**Determination of the strain along [0001] under uniaxial stress that gave GaInSb2 (P3m1) the wanted density**

The objective was a density of 5.682 g/cm³ (tolerance 0.007 g/cm³) for GaInSb2 (P3m1), adjusted through the strain along [0001] under uniaxial stress. Runs were done in VASP with PBEsol. Runs were possible only at -4.5, -3, -1.5 and 0 %.

At 0 %, the initial run yielded 5.629 g/cm³. It was known that stretching a crystal usually lowers its density. As the current value was too low, the search moved to −1.5 %, which gave 5.678 g/cm³. That value lay within the tolerance, and the search was closed.